**Finding the pressure that gives SiO2 (I-42d) a chosen lattice thermal conductivity at 300 K**

The task: find the pressure at which SiO2 (I-42d) has a lattice thermal conductivity at 300 K of 35.8 W/(m K), within 1.0 W/(m K). We calculate with PET-OMat-S in UPET. We treat the settings as a discrete list: 0, 2, 4 and 8 GPa. A run at any value outside this list is not possible.

We begin at 0 GPa, which gives 13.0 W/(m K).

Our first choice is the setting at one end of the range, and the result is too low. Only one side is left to search. We continue with 4 GPa, which gives 27.0 W/(m K).

The last two runs, joined by a straight line, put the target at about 6.5 GPa. We take 8 GPa as the nearest setting and find 36.4 W/(m K).

The result matches 35.8 W/(m K) within the tolerance, which ends the search.